Consider 10 crystals that contain phosphorus. Using G0W0@PBE in VASP, we calculate the band gap candidate by candidate until one reaches 1.72 eV within 0.08 eV. Before these calculations, the structures were relaxed with PBE, a different method. The mean atomic mass is already known for every candidate and is listed in the table below.

| candidate | mean atomic mass (u) |
|---|---|
| Al3SbAsP (Cm) | 51 |
| Y4P2S3 (P-43m) | 57 |
| Hf2P2S (P-3m1) | 90 |
| ScPO4 (I-4) | 23 |
| AlGa3As2P2 (Pmm2) | 56 |
| Mg3AsP (Cmme) | 36 |
| Na2AuP (Cmcm) | 68 |
| Mg3P2 (Pn-3m) | 27 |
| AlGa2SbP2 (I-4m2) | 58 |
| SnPN3 (Amm2) | 38 |

Earlier results for crystals that contain phosphorus show that mean atomic mass and band gap mostly move in opposite directions, so that a higher mean atomic mass tends to go with a smaller value of band gap. We use this to guide the choice among the candidates.

For Mg3AsP, our first candidate, the result is 1.03 eV. Since the result is too low, we choose Mg3P2, whose mean atomic mass of 27 u is lower. The calculation gives 1.71 eV. This crystal is therefore the one we were looking for.